Which share of As replaced by Sb gives AlAs (zinc blende) a density of 3.712 g/cm³, within 0.030 g/cm³? Runs with PBEsol in VASP are used to find it. Runs are available only at 0, 25, 50, 75 and 100 %.

At 75 %, the first run gives 4.117 g/cm³. This lies above the target. A single run cannot show the trend, so the next run is at 25 %. The result is 3.860 g/cm³. The last step went the right way but not far enough. The next run is at 0 %. It gives 3.692 g/cm³. This is within the tolerance of the target, so the search stops.